### Finding a crystal with a given bulk modulus among crystals of space group P1 that contain sulfur

This section identifies which of 14 crystals of space group P1 that contain sulfur has a bulk modulus of 69 GPa, within 1 GPa. We calculated candidates one by one with Stillinger-Weber in LAMMPS. Earlier calculations give the mean nearest-neighbour distance of every candidate. These values are listed below.

\begin{tabular}{lr}
\hline
candidate & mean nearest-neighbour distance (Å) \\
\hline
Cd4TeSeS2 & 2.5718 \\
Zn4Hg5Te6S3 & 2.5579 \\
Zn4TeSe2S & 2.4356 \\
Zn12Te10SeS & 2.5468 \\
Zn4Cd8Te4Se5S3 & 2.5312 \\
Zn4TeSeS2 & 2.4106 \\
ZnHg2SeS2 & 2.4408 \\
Zn2CdHgS4 & 2.3909 \\
ZnCd2HgS4 & 2.4397 \\
Zn2Cd3TeSeS3 & 2.4682 \\
Zn2CdSe2S & 2.4304 \\
Zn10TeSe3S6 & 2.3902 \\
Zn4Cd8Te4Se3S5 & 2.5140 \\
Cd5Hg3Te6SeS & 2.6867 \\
\hline
\end{tabular}

The choice of candidates followed a trend from earlier results for crystals of space group P1 that contain sulfur. In these, the bulk modulus mostly falls as the mean nearest-neighbour distance rises. Zn2CdHgS4 was calculated first. It gives 75 GPa. To lower the result, we chose ZnCd2HgS4, whose mean nearest-neighbour distance is larger (2.4397 Å). This gives 66 GPa. A straight line through the last two results points to a mean nearest-neighbour distance near 2.4234 Å. The nearest candidate left is Zn2CdSe2S (2.4304 Å), and it gives 69 GPa. The result is within the tolerance, so the search ends with this crystal after three runs.